**Search for the pressure at which Na4Br3Cl (Pm-3m) reaches a target maximum zone-centre phonon frequency without LO shift**

Sought: the pressure at which Na4Br3Cl (Pm-3m) has a maximum zone-centre phonon frequency without LO shift of 160.34 cm⁻¹, within 2.00 cm⁻¹. Calculated with PBEsol in VASP. Runs are possible only at the following settings: 0, 0.5, 1, 1.5 and 2 GPa.

Starting at 1 GPa gives 179.84 cm⁻¹.

This is too high, and one run does not show which way to go. A second run at 0 GPa gives 160.92 cm⁻¹. The result is within the tolerance, and the search stops.